To find out which pressure brought the product of resistivity and mean free path of TiCo2Sn (Heusler) to 26.676 ×10⁻¹⁶ Ω m² (within 0.010 ×10⁻¹⁶ Ω m²), I did a series of calculations in VASP 6.6.1 with PBE. Runs were possible at 0, 1.5, 3 and 4.5 GPa and at no other settings.

My first run was at 3 GPa. It gave 26.705 ×10⁻¹⁶ Ω m².

This was too high. With only one result I could not tell which way to move, so the second run was at 0 GPa, giving 26.913 ×10⁻¹⁶ Ω m².

That moved away from the target, so I went to the other side, to 4.5 GPa, which gave 26.679 ×10⁻¹⁶ Ω m².

The result was within the tolerance, which ended the search after three runs.